One candidate at a time, the maximum zone-centre phonon frequency without LO shift of 11 crystals of three elements is calculated with r2SCAN in the unnamed plane-wave code until one lies within 20.0 cm⁻¹ of 209.6 cm⁻¹. From earlier calculations, the mean nearest-neighbour distances of the candidates are as follows.

```
candidate  structure  mean nearest-neighbour distance (Å)
KNbO3            R3m                               2.0648
K3I2Cl         P-3m1                               3.3726
ZrSO          P4/nmm                               2.3808
Zr2HfC      P6_3/mmc                               2.5434
GePb3O4         I4mm                               2.1500
K2ICl         P4/mmm                               3.3823
Si5GeN8          I-4                               1.7457
In5Sb2As3       Imm2                               2.6803
Ti2InC      P6_3/mmc                               2.3474
Al3CuAg         P3m1                               2.5023
MgHg4S5        I-4m2                               2.5324
```

The choice draws on earlier results for crystals of three elements: those with a larger mean nearest-neighbour distance mostly show a lower maximum zone-centre phonon frequency without LO shift.

A first calculation, for MgHg4S5, yields a maximum zone-centre phonon frequency without LO shift of 343.8 cm⁻¹.

Too high. Next comes Zr2HfC, whose mean nearest-neighbour distance is larger, at 2.5434 Å, and its result is 534.2 cm⁻¹.

Moving away from the target, the result for Zr2HfC goes against the rule of thumb, and the mean nearest-neighbour distance is evidently not all that counts. The search goes on. Since the result is above the target, the next candidate has a larger mean nearest-neighbour distance. The choice is K3I2Cl (3.3726 Å), which gives 152.7 cm⁻¹.

With the result too low, In5Sb2As3 is chosen for its smaller mean nearest-neighbour distance of 2.6803 Å. It yields 218.3 cm⁻¹.

Thus the crystal being looked for is found after four runs.